At which pressure does the band gap of Sn2Se3S (P3m1) reach 0.238 eV, within 0.030 eV? Calculations with r2SCAN+rVV10 in VASP answer this. The geometries come from an earlier relaxation with PBE+D3(BJ). Calculations are available only at the following settings: 0, 1.5, 3 and 6 GPa.

Starting at 0 GPa, the run gives 0.785 eV. Starting at an extreme setting gave a value above the target. The remaining candidates therefore all lie on one side, and 3 GPa is tried next. The result is 0.482 eV.

A straight line through the last two runs reaches the target at about 5.4 GPa. The nearest available setting is 6 GPa, which gives 0.248 eV. This lies within the tolerance of the target, so the search ends after three runs.